Using VASP with PBE, we search for the pressure that brings the mean nearest-neighbour distance of PbTiO3 (cubic perovskite) to 2.1379 Å within 0.0020 Å. The accessible settings are restricted to 0, 3, 6 and 12 GPa.

The first run, at 0 GPa, gives 2.1488 Å. The value is too high. Since pressure usually brings the atoms closer together, the next setting is 3 GPa, which gives 2.1368 Å. With this result within tolerance, the search for 2.1379 Å ends.